Among 11 crystals that contain selenium, the one with a volume per atom of 12.07 Å³, within 0.70 Å³, was sought. The volume per atom was calculated for one candidate at a time with PBE in VASP. Each candidate's mean atomic mass, known beforehand, is shown below.

| candidate | structure | mean atomic mass (u) |
|---|---|---|
| CsSe | NiAs type | 105.94 |
| Ge2Sb2Se | Cmmm | 93.55 |
| Sc2GeSe | P4mm | 60.38 |
| ZnCd3Se2 | P6/mmm | 93.43 |
| Zn4SeS3 | I-42m | 54.58 |
| WMoSe3 | cubic perovskite | 103.34 |
| Sb2Se3 | R-3m | 96.09 |
| Pb4Te3Se | Fmm2 | 161.32 |
| As2Se | rutile | 76.27 |
| Ti2SeS | R-3m | 51.69 |
| B2Se | Pmna | 33.53 |

Earlier results for crystals that contain selenium show that those with a higher mean atomic mass mostly have a larger volume per atom. This relation was used to guide the choice of candidates.

1. The search was begun with CsSe, for which 48.18 Å³ was obtained.
2. A crystal with a lower mean atomic mass was needed after this high value, and B2Se, at 33.53 u, was calculated, giving 11.87 Å³.

The search was accordingly concluded, this crystal being the one that was looked for.